# Screening sheets that contain selenium for a target ionisation energy

Among 8 sheets that contain selenium, one with an ionisation energy of 4.7 eV, within 0.1 eV, is sought. Candidates are calculated one at a time with vdW-DF-cx in SIESTA 5.4.2.

The mean nearest-neighbour distance of each candidate is known from earlier calculations:

\begin{tabular}{lrr}
\hline
candidate & form & mean nearest-neighbour distance (Å) \\
\hline
GeSe & single layer & 2.58 \\
Bi2TeSe2 & single layer & 2.96 \\
GeSnSe4 & single layer & 2.64 \\
InSe & single layer & 2.67 \\
GaSe & single layer & 2.48 \\
Ge2SeS & 2 layers & 2.51 \\
GaInSe2 & 2 layers & 2.59 \\
MoTeSe & 2 layers & 2.62 \\
\hline
\end{tabular}

In earlier results for sheets that contain selenium, the ionisation energy is mostly higher where the mean nearest-neighbour distance is larger. Candidates are chosen accordingly. For InSe, the first candidate, the ionisation energy is 6.0 eV. Since the value is too high, the search moves to a smaller mean nearest-neighbour distance: Ge2SeS (2.51 Å), giving 4.7 eV. This crystal meets the target 4.7 eV within the tolerance and ends the search after two runs.